The pressure at which BaSnSO2 (P4/mmm) reaches a given lattice parameter c

Using PBEsol in Quantum ESPRESSO, we look for the pressure that gives BaSnSO2 (P4/mmm) a lattice parameter c of 4.9268 Å, within 0.0080 Å. For this question the available settings are 0, 2, 4 and 8 GPa, and the answer must be drawn from among them.

At 0 GPa, the starting point, the result is 4.9705 Å.

It helps here to recall that pressure usually shortens the lattice parameters. The value obtained so far is too high, so the next run uses 4 GPa, on the side this indicates, and yields 4.8865 Å.

A linear estimate from the last two runs places the target near 2.1 GPa. We take the nearest available setting, 2 GPa, and obtain 4.9260 Å.

With this result inside the tolerance, the search is complete. It took three runs.